# Finding the share of N replaced by C that gives NbN (WC type) a target volume per atom

The question is at which share of N replaced by C the volume per atom of NbN (WC type) reaches 11.149 Å³, within 0.030 Å³. I answered it with PBEsol calculations in the unnamed code. Only the following settings are available for the runs: 0, 25, 50, 75 and 100 %.

A first calculation at 100 % comes out at 11.346 Å³.

Too high on the first try, and that try was already at one end of the range. So the remaining candidates all lie on one side, and the next run uses 75 %, giving 11.146 Å³.

That meets the target within the tolerance, and the search ends here.

For exactly 11.149 Å³, interpolation between the runs gives about 75.4 %.